# Search over strain along [111] under uniaxial stress for the target volume per atom of Al3Rh (Cu3Au type)

This search looks for the strain along [111] under uniaxial stress at which the volume per atom of Al3Rh (Cu3Au type) comes to 14.333 Å³, within 0.010 Å³, using revTPSS in VASP. Only the settings -2, -1, 0, +1 and +2 % are available for runs.

The search begins at 0 %, with a result of 14.231 Å³. The value so far is too low. Since stretching a crystal usually gives it more volume, the search moves to +1 %, which gives 14.285 Å³. A straight line through the two latest results meets the target near +1.9 %, so the next run uses +2 % and returns 14.337 Å³. The result matches the target of 14.333 Å³ within the tolerance, and the search stops after three runs.